### Finding the strain along [001] under uniaxial stress at which ZrHf3O8 (P-42m) reaches a wanted minimum direct gap

Using GPAW 26.7.0 with rSCAN, we search for the strain along [001] under uniaxial stress at which the minimum direct gap of ZrHf3O8 (P-42m) equals 5.089 eV, allowing 0.009 eV. The crystal structures were relaxed beforehand with PBEsol. Runs can be performed at -2, -1, 0, +1 and +2 %, but not at any intermediate setting.

We start at +2 %, which gives 5.117 eV. Starting from an extreme setting, the first result came out too high. This leaves the settings on one side only, and the next run, with 0 %, yields 5.067 eV. A straight line through the last two runs reaches the target at about +0.9 %. The nearest available setting, +1 %, gives 5.090 eV. The result falls within the tolerance, and no further runs are needed.